## Matching a required volume per atom of SrS (rock salt) through the share of Sr replaced by Ca

This search looked for the share of Sr replaced by Ca that gave SrS (rock salt) a volume per atom of 24.5 Å³, within 0.2 Å³. The volume per atom was calculated with PET-MAD-S 1.6, using UPET. For this question, the available settings were 0, 25, 50, 75 and 100 %, and each run used one of these values.

The search began at 50 %, with a result of 25.5 Å³. The value was above the target. Since one run could not show the direction, a second run was made at 0 %, which gave 27.7 Å³. A straight line through the last two runs reached the target at about 73 %. The nearest available setting was 75 %, which gave 24.4 Å³. As this was close enough to 24.5 Å³, the search was finished.